### Searching crystals of three elements for a target band gap

PBEsol+SOC calculations in the unnamed code, one candidate at a time, are used to find which of 13 crystals of three elements has a band gap of 7.03 eV to within 0.20 eV.

Known mean atomic mass of each candidate:

```
candidate                   mean atomic mass (u)
LaAlO3 (cubic perovskite)                  42.78
BiClO (P4/nmm)                             86.81
CsCaF3 (cubic perovskite)                  46.00
TlCdF3 (cubic perovskite)                  74.76
BaFI (P4/nmm)                              94.41
CsPbI3 (cubic perovskite)                 144.16
CsHgCl3 (cubic perovskite)                 87.97
SrHfO3 (cubic perovskite)                  62.82
CsSnI3 (cubic perovskite)                 126.46
PbTiO3 (cubic perovskite)                  60.61
LiInTe2 (chalcopyrite)                     94.24
Na3SbSe4 (I-43m)                           63.33
BaBrF (P4/nmm)                             78.74
```

Earlier results for crystals of three elements show that those with a higher mean atomic mass mostly have a smaller band gap. This guides the choice of the next candidate.

Run 1, TlCdF3: 3.49 eV. Too low, so a crystal with a lower mean atomic mass is next: CsCaF3 (mean atomic mass 46.00 u). It gives 7.05 eV. The search ends with CsCaF3 at 7.05 eV. Target 7.03 eV, two runs in total.